# Which of the crystals that contain nitrogen has the wanted maximum zone-centre phonon frequency without LO shift

I want to find, among 12 crystals that contain nitrogen, one with a maximum zone-centre phonon frequency without LO shift of 771.45 cm⁻¹ within 20.00 cm⁻¹. Each candidate is calculated separately with PET-MAD-S 1.6 in UPET.

For each candidate I already know the mean nearest-neighbour distance from earlier calculations:

\begin{tabular}{lr}
\hline
candidate & mean nearest-neighbour distance (Å) \\
\hline
TiSi2Ge3N8 (Pm) & 1.780 \\
K6I3N (Fm-3m) & 3.029 \\
CsCuSnN2 (P-4m2) & 2.348 \\
HfNb4N5 (Immm) & 2.198 \\
HfTi4CN4 (R3m) & 2.145 \\
Zr2V2C3N (R-3m) & 2.193 \\
LiScN2Cl2 (P2\_1/c) & 1.936 \\
Zr2Nb2CN (P4mm) & 2.204 \\
ZrHf3N4 (Cmmm) & 2.259 \\
AlGa2N3 (P3m1) & 1.917 \\
Sc7InN8 (Cmmm) & 2.228 \\
Nb2Al2CN3 (Cmmm) & 2.131 \\
\hline
\end{tabular}

In earlier results for crystals that contain nitrogen, the maximum zone-centre phonon frequency without LO shift is mostly lower when the mean nearest-neighbour distance is larger. This tells me which candidate to try. First I calculate Zr2Nb2CN: 538.50 cm⁻¹. The value is too low, so the next candidate is LiScN2Cl2, with a smaller mean nearest-neighbour distance of 1.936 Å. It yields 1836.07 cm⁻¹. I draw a straight line through the last two results. It meets the target at a mean nearest-neighbour distance near 2.156 Å, so I take HfTi4CN4, with 2.145 Å, and get 656.43 cm⁻¹. The straight line through the last two results crosses the target at a mean nearest-neighbour distance of about 2.125 Å. I therefore calculate Nb2Al2CN3 (2.131 Å), which gives 762.55 cm⁻¹. This crystal is the answer, and I need no further candidates.